## A hunt through crystals that contain aluminium for a target density of states near the Fermi level

Among 9 crystals that contain aluminium, we calculate the density of states near the Fermi level of one candidate at a time with PBE+D3 in GPAW 26.7.0, looking for one within 0.007 states/eV per atom of 0.363 states/eV per atom. Before these calculations, the structures had been relaxed with PBEsol. What we already know is the mean atomic mass of each crystal:

| candidate | structure | mean atomic mass (u) |
|---|---|---|
| Al2Cu | antifluorite | 39 |
| AlGaCu6 | Pmm2 | 60 |
| SrAl2Si2 | P-3m1 | 40 |
| AlPb | C2/m | 117 |
| Al4CuAu | I422 | 61 |
| SrAl4 | I4/mmm | 39 |
| CeAlSi | I4_1md | 65 |
| Al2CuAg | P4mm | 56 |
| AlCu6Ge | Pmm2 | 60 |

Earlier results for crystals that contain aluminium offer a useful guide: those with a higher mean atomic mass mostly have a higher density of states near the Fermi level as well.

Al2Cu goes first, and its density of states near the Fermi level comes out at 0.273 states/eV per atom. The value lies below the target. A crystal with a higher mean atomic mass should help, so SrAl2Si2 (40 u) is next, giving 0.135 states/eV per atom. SrAl2Si2 breaks the rule of thumb. Its result lies further from the target, which shows that the mean atomic mass alone does not decide the outcome. Since the value falls short, we look for a higher mean atomic mass and choose Al2CuAg, with 56 u. Its result is 0.362 states/eV per atom. This is the crystal we were looking for.